A target longitudinal speed of sound among crystals of 5 elements

To find a longitudinal speed of sound of 3.727 km/s within 0.100 km/s among 15 crystals of 5 elements, the candidates are calculated one by one with MACE-MPA-0 in MACE.

For all candidates, the mean atomic mass is already available, as listed below.

| candidate | mean atomic mass (u) |
|---|---|
| Na4MgZnSi2O8 (P1) | 23 |
| HfTiMo2CN3 (P3m1) | 59 |
| VCo3Ni2SiGe2 (Pm) | 58 |
| AlGaIn2Sb3As (Amm2) | 96 |
| La2B4BrClO8 (P1) | 35 |
| AlGa3In2AsP5 (Cm) | 58 |
| MnIn2AgSeS3 (Cm) | 71 |
| KSrZrNbO6 (P4/nmm) | 41 |
| KNaTaNbO6 (R3) | 43 |
| CdCu2SnSe3S (Cm) | 78 |
| Al3GaInAs2P3 (Pm) | 51 |
| ZrHfInTlO6 (Cm) | 68 |
| Ni2PtRuSi2Ge2 (P1) | 77 |
| Mg5ZnTeSe3S2 (Pm) | 51 |
| LaTiAlPbO6 (P4_2/mmc) | 52 |

Among crystals of 5 elements, a higher mean atomic mass mostly goes with a smaller value of longitudinal speed of sound, according to earlier results. The search makes use of this. The search starts with Al3GaInAs2P3, whose longitudinal speed of sound comes out as 5.980 km/s. This result is too high, so the next candidate has a higher mean atomic mass: CdCu2SnSe3S, with 78 u. It gives 3.794 km/s. This crystal fulfils the condition, which concludes the search.